### Screening crystals that contain tungsten by formation energy

Goal: a formation energy of −0.37 eV/atom, within 0.04 eV/atom, among 11 crystals that contain tungsten. The formation energy comes from rev-vdW-DF2 calculations in Quantum ESPRESSO, one candidate at a time.

The mean atomic mass of each candidate is already known and is listed below.

```
candidate  structure  mean atomic mass (u)
WSe3          P4/mbm                105.19
NbW3Te8         Pmm2                138.77
TiW4            R-3m                156.65
WMo3Se3S5         Pm                 72.41
ZrW2MoS8       P-6m2                 67.61
WMoTe2Se2         Cm                115.49
WMoS4           Pmma                 68.01
W3MoS8          Pmm2                 75.33
TaNbW2S8       P-6m2                 74.83
VWS4            Pmmn                 60.50
Ti3WSe7S        P3m1                 76.02
```

For crystals that contain tungsten, those whose mean atomic mass is higher have mostly had a formation energy that is higher as well, according to earlier results. That guides which candidate comes next.

The first candidate is WMoS4, and its formation energy comes out as −1.00 eV/atom. That is too low, so the next candidate should have a higher mean atomic mass: WMoTe2Se2, with 115.49 u. It gives −0.36 eV/atom. With this, the crystal that meets the target of −0.37 eV/atom is found, and the search ends.